**Adjusting share of Se replaced by S to reach a given density in MgSe (NiAs type)**

This search finds the share of Se replaced by S for which MgSe (NiAs type) reaches a density of 2.7 g/cm³, with a tolerance of 0.1 g/cm³. Runs use PET-OMAD-S in UPET. The available settings are limited to 0, 16.7, 66.7, 83.3 and 100 %. No other values can be run.

Starting at 16.7 % gives 4.0 g/cm³. The value is above target. To find the direction, the next run is at 66.7 %: 3.2 g/cm³. From a straight line through the last two points, the target lies near 98 %. At 100 %, the nearest setting, the result is 2.7 g/cm³. With this result inside the tolerance, the search ends. It took three runs.